Which of the crystals that contain rhodium has the wanted density

Search over 11 crystals that contain rhodium for a density of 17.25 g/cm³, within 0.20 g/cm³. Method: PET-OMat-S. Program: UPET. One candidate per run.

Candidates and their known mean atomic mass:

```
candidate	structure	mean atomic mass (u)
Al2NiRh	P4/mmm	53.9
CoNi2Cu2Rh	Pmm2	67.7
La2CuRhSb4	P-4m2	116.4
Co2Rh	C2/m	73.6
RhGe	CsCl type	87.8
MnAlNiRh	Pmmm	60.9
NbRh3	Cu3Au type	100.4
CuAgRh	P3m1	91.4
Al4NiRhRu2	Pmm2	59.0
RhIr	P4/mmm	147.6
Al4CoNi2Rh	Imma	48.4
```

The choice follows a trend seen in earlier results for crystals that contain rhodium. There, a higher mean atomic mass mostly means a higher density.

Starting with La2CuRhSb4 gives a density of 7.61 g/cm³.

This is too low. The next candidate is RhIr, whose mean atomic mass is higher, at 147.6 u. It gives 17.19 g/cm³.

That matches 17.25 g/cm³. Search done after two runs.